Finding the biaxial strain in the (100) plane that gives SbSeI (Pnma) the density we want

This example shows how to search for the biaxial strain in the (100) plane that brings the density of SbSeI (Pnma) to 5.91 g/cm³, within 0.02 g/cm³. Each run is a PBE+D3(BJ) calculation in VASP. Each calculation has to use one of the settings listed here: -2.4, -1.2, 0, +1.2 and +2.4 %.

Starting at -2.4 %, we obtain 6.10 g/cm³. So far the value is too high. Since stretching a crystal usually lowers its density, the next setting to try is -1.2 %, which gives 6.00 g/cm³. The last two runs define a straight line, which crosses the target near -0.1 %. The closest setting on offer is 0 %. It gives 5.91 g/cm³. That is close enough to the target of 5.91 g/cm³, and we can stop.